### Screening of crystals that contain selenium for a set minimum direct gap

Among 12 crystals that contain selenium, a crystal with a minimum direct gap of 2.22 eV, within 0.08 eV, is sought. Each minimum direct gap comes from an HSE06@PBE calculation in GPAW, done one candidate after another. Before these calculations, all structures were relaxed with r2SCAN.

The mean atomic mass of each candidate is already known and is listed below.

```
candidate,mean atomic mass (u)
Mg6Te5Se (Cmmm),72
Mg5PbSe3S3 (Cm),55
Zn2CdSn3Se3S3 (P31m),78
Zn2Cd3HgSe6 (Cm),95
KAuSe (Cmcm),105
Mg2CdSe2S (Cmc2_1),59
Cd3SeS2 (Cmc2_1),80
Mg2PbSe2S (Cmc2_1),74
Cd3SeS2 (Imm2),80
Bi2SeO2 (I4/mmm),106
Ba4Se3S5 (P1),79
Cd4Te3Se (Pmm2),114
```

Guiding the choice here is a trend from earlier results for crystals that contain selenium, in which a higher mean atomic mass mostly comes with a smaller minimum direct gap. The search begins with Mg2PbSe2S, which gives 3.09 eV. KAuSe follows, as its mean atomic mass of 105 u is higher and the last result was too high. The result is 2.98 eV. Since the result is too high, Cd4Te3Se is chosen for its higher mean atomic mass (114 u). It gives 1.18 eV. Using a straight line through the last two results, the target mean atomic mass is about 109 u. Among the remaining candidates Bi2SeO2 is closest, at 106 u, and yields 2.15 eV. With the target of 2.22 eV met within the tolerance, this crystal is the one that was looked for.